Among 15 crystals that contain aluminium, which one has a minimum direct gap of 2.4 eV, to within 0.2 eV? Each candidate is calculated in turn with HSE06@PBE, using GPAW. The geometries come from an earlier relaxation with PBE. For every candidate, the mean atomic mass is already known and is given in the following table.

```
candidate          mean atomic mass (u)
Al6PN5 (Cm)                          22
RbAlO2 (Pna2_1)                      36
Al3AsP2 (Pmm2)                       36
Al3InO6 (R3)                         29
La2LuAlO6 (P3m1)                     58
RbHf2AlS5O (Amm2)                    65
AlIn2As3 (I-4m2)                     80
LaAlO3 (R-3c)                        43
Al2InSb3 (Imm2)                      89
KAlSiO4 (P6_3)                       23
AlInCdO4 (Imma)                      45
Al4As3P (Cm)                         45
Al2InSbAs2 (Cm)                      73
AlNO4 (P3_221)                       17
LaAl3O6 (R3)                         32
```

To guide the choice, we rely on earlier results for crystals that contain aluminium: where the mean atomic mass is higher, the minimum direct gap is mostly smaller.

1. First, La2LuAlO6 is calculated, giving a minimum direct gap of 4.2 eV.
2. This is too high, so the next candidate should have a higher mean atomic mass: Al2InSbAs2, with 73 u. It gives 1.2 eV.
3. From a straight line through the two most recent results, we need a mean atomic mass of about 67 u. RbHf2AlS5O, with 65 u, is the closest of the remaining candidates and gives 2.4 eV.

The target of 2.4 eV is met within the tolerance, so this is the crystal we wanted.